Among 9 crystals of three elements, one with an elastic constant C44 of 77.4 GPa is sought. The tolerance is 2.0 GPa. Calculations use PBE in the unnamed code and cover one candidate per run. Earlier calculations give the volume per atom for every candidate. The table lists them.

| candidate | structure | volume per atom (Å³) |
|---|---|---|
| Fe2Ni9Pt | P-3m1 | 11.525 |
| Si5GeC6 | P3m1 | 10.777 |
| ScTl3C3 | P6_3/mmc | 17.650 |
| CuAg2Mo2 | I4mm | 15.592 |
| CaMgGe | half-Heusler | 26.122 |
| Ni6Sn2C | P-62m | 12.551 |
| Ga6BiSb5 | P-4m2 | 30.561 |
| ZnSiN2 | P3m1 | 10.748 |
| MgZnO2 | P3m1 | 12.257 |

Earlier results for crystals of three elements show a trend. Those with a larger volume per atom mostly have a lower elastic constant C44. This guides the choice of candidates.

First, Si5GeC6 is tried. Its elastic constant C44 is 152.7 GPa.

The value lies above the target. So the next candidate should have a larger volume per atom. CaMgGe is chosen, at 26.122 Å³. Its result is 23.1 GPa.

By a straight line through the last two points, the target needs a volume per atom of about 19.693 Å³. Of the remaining crystals, ScTl3C3 is closest with 17.650 Å³. It yields 31.5 GPa.

The value lies below the target. So the next candidate should have a smaller volume per atom. Fe2Ni9Pt is chosen, at 11.525 Å³. Its result is 78.5 GPa.

This crystal matches the target of 77.4 GPa. The search is complete after four runs.